Finding the biaxial strain in the (001) plane that gives Na2Si2O5 (Ccc2) its target mean nearest-neighbour distance

At which biaxial strain in the (001) plane does the mean nearest-neighbour distance of Na2Si2O5 (Ccc2) hit 1.784 Å, within 0.001 Å? We find out by running MACE-MPA-0 calculations in MACE. The settings available for runs are -0.5, 0, +0.5 and +1 %, and only those.

At -0.5 %, the first result is 1.774 Å. So far the result is too low. We know that stretching a crystal usually moves its atoms apart, so that points to +0.5 % as the next setting. It gives 1.785 Å. That is inside the tolerance, so the search stops here after two runs.